Maximum zone-centre phonon frequency without LO shift of AlGaPN (P3m1) as a function of pressure

This entry determines the pressure at which AlGaPN (P3m1) attains a maximum zone-centre phonon frequency without LO shift of 684.5 cm⁻¹, within a tolerance of 2.0 cm⁻¹. The calculations use PET-OMat-S and were run in UPET 0.3.1. The available settings are restricted to 0, 1.5, 3 and 6 GPa, and no intermediate values can be computed.

The search begins at 0 GPa, where the value obtained is 673.3 cm⁻¹. A value that is too low at the extreme setting used first confines the search to one side. Accordingly, the next run is made at 3 GPa and gives 693.2 cm⁻¹. Drawing a straight line through the two most recent results, one expects the target at roughly 1.7 GPa. At 1.5 GPa, the nearest setting to this, the value is 683.1 cm⁻¹. This result agrees with the target of 684.5 cm⁻¹ within the tolerance, and the search ends after three runs.